The biaxial strain in the (001) plane at which ScHf2TaO8 (I-4) attains a prescribed volume per atom

Calculations with PET-OMat-S, carried out in UPET 0.3.1, are used to find the biaxial strain in the (001) plane at which ScHf2TaO8 (I-4) has a volume per atom of 11.66 Å³, to within 0.02 Å³. At settings other than 0, +1, +2 and +3 %, no runs could be done.

The search begins at 0 %, where the result is 11.18 Å³. The current result is too low, and stretching a crystal usually gives it more volume. This fixes the side on which the next setting is chosen. At +2 % the calculation gives 11.50 Å³. By a linear estimate based on the last two runs, the target lies at about +3.0 %. The next run is therefore at +3 %, with the result 11.66 Å³. The result therefore agrees with the target of 11.66 Å³ within the tolerance, and no further run is needed.